To find which of 8 films that contain hafnium reaches an ionisation energy of 6.042 eV within 0.070 eV, the candidates are calculated in turn with PBE in CP2K. For each candidate, the mean nearest-neighbour distance is already known from previous calculations and is listed below.

```
candidate,crystal structure,film,mean nearest-neighbour distance (Å)
HfSiO4(10-10),P6_3mc,5.1 Å,1.698
HfSnO4(100),Cmmm,6.7 Å,2.016
HfSnS4(110),Imma,7.8 Å,2.468
HfTiO4(100),C2,9.7 Å,1.888
HfGeO4(001),I4_1/a,5.2 Å,1.851
BaHfS3(11-20),P3m1,8.9 Å,2.563
Hf3S2O4(101),–,"9 Å, S at the surface",2.253
Hf3Se2O4(101),–,"9 Å, Se at the surface",2.288
```

Previous results for films that contain hafnium point to a common trend, in which candidates with a larger mean nearest-neighbour distance mostly have a lower ionisation energy. This trend is used to pick the next candidate.

The first candidate is BaHfS3(11-20), with a calculated ionisation energy of 4.241 eV. To bring the value up, the next candidate should have a smaller mean nearest-neighbour distance. The choice is HfSnO4(100), at 2.016 Å, which gives 7.686 eV. From the last two points, a straight line predicts a mean nearest-neighbour distance of roughly 2.277 Å. The nearest remaining crystal is Hf3Se2O4(101), with 2.288 Å. It yields 5.917 eV. The last two results, joined by a straight line, meet the target at a mean nearest-neighbour distance of about 2.269 Å. Of the remaining crystals, Hf3S2O4(101) (2.253 Å) is closest. It gives 7.298 eV. The search ends here without a match. Judging by the results so far and the rule that guided the search, the wanted crystal should have a mean nearest-neighbour distance between 2.253 Å and 2.288 Å, yet none of the untried candidates falls in that range. The closest result came from Hf3Se2O4(101), at 5.917 eV.